## Which of the crystals of space group P4/mmm has the elastic constant C13 I want?

Using PBEsol in VASP, I searched 11 crystals of space group P4/mmm for an elastic constant C13 of 146.2 GPa, within 9.0 GPa, one calculation at a time. The table below lists the volume per atom for every candidate, taken from earlier calculations.

| candidate | volume per atom (Å³) |
|---|---|
| Ti2RuMo | 14.671 |
| K2PtI4 | 41.025 |
| BeNiPt2 | 12.171 |
| Ta3AlRu2 | 15.997 |
| CuIr | 12.907 |
| Cs3RbIBrCl2 | 45.542 |
| HfNbSi2 | 17.523 |
| NbCo2Ir | 12.650 |
| MgTiPt2 | 15.214 |
| CdSnS2 | 21.576 |
| FeCu | 11.261 |

Earlier results for crystals of space group P4/mmm show that those with a larger volume per atom mostly have a lower elastic constant C13, and I used this to guide my choice.

First up is K2PtI4, with an elastic constant C13 of 5.0 GPa. The value is too low, so the next candidate has a smaller volume per atom: HfNbSi2, at 17.523 Å³, giving 41.5 GPa. That is too low, so next comes a crystal with a smaller volume per atom: FeCu, with 11.261 Å³. It gives 158.9 GPa. A straight line through the last two results puts the target at a volume per atom of about 11.938 Å³. Of the remaining candidates, BeNiPt2 comes nearest (12.171 Å³), and it gives 217.6 GPa. The rule of thumb failed for BeNiPt2, whose result moved away from the target. So the volume per atom is only part of the picture, and I continued. Since the value is too high, I chose Ta3AlRu2, with a volume per atom of 15.997 Å³, which is larger. The result is 142.9 GPa. That meets the target of 146.2 GPa, so this crystal is the one.